# Tuning the uniaxial stress of Li3AgBrCl3 (I4mm) by strain along [110] under uniaxial stress

For Li3AgBrCl3 (I4mm), the question was at which strain along [110] under uniaxial stress its uniaxial stress would equal 0.47 GPa, to within 0.05 GPa. Runs with PBE in GPAW 26.7.0 were made to answer it. Only the settings -2, -1, +1 and +2 % were available for the runs.

The first run, at +1 %, gave 0.32 GPa. The result up to this point had been too low. As more stretching needs more tensile stress, +2 % lay on the side that should correct this, and it gave 0.57 GPa. No setting met the tolerance. The neighbouring settings +1 % and +2 % bracketed the target of 0.47 GPa, and the nearer result came from +2 %, at 0.57 GPa. Linear interpolation between them placed the target at about +1.6 %.